Problem: from 10 crystals of space group R-3m that contain carbon, find a crystal with a density of 6.22 g/cm³ (tolerance 0.20 g/cm³). The density is computed with MACE-MPA-0 in MACE for one candidate at a time.

The search is guided by the mean atomic mass, which is known for all candidates:

| candidate | mean atomic mass (u) |
|---|---|
| Al4C3 | 20.6 |
| Hf3NbC4 | 84.6 |
| HfTi6C7 | 39.3 |
| Nb5CN4 | 53.3 |
| ErNbC2 | 71.0 |
| Ta5CN4 | 97.3 |
| V5CN4 | 32.3 |
| ZrHfC2 | 73.4 |
| Zr5As3C2 | 70.5 |
| Zr2CN | 52.1 |

Earlier results for crystals of space group R-3m that contain carbon show that those with a higher mean atomic mass mostly have a higher density. This guides the choice of candidates.

We start with Zr5As3C2, which gives 6.82 g/cm³.

The last value is too high. Choosing a lower mean atomic mass leads to Nb5CN4, with a mean atomic mass of 53.3 u, which gives 7.94 g/cm³.

With Nb5CN4, the value went in the wrong direction. The mean atomic mass evidently does not decide the result on its own, and the search goes on. Since the value exceeds the target, we turn to a crystal with a lower mean atomic mass, HfTi6C7 (39.3 u). Its result is 6.19 g/cm³.

Its result lies within the tolerance, so this is the crystal that was looked for.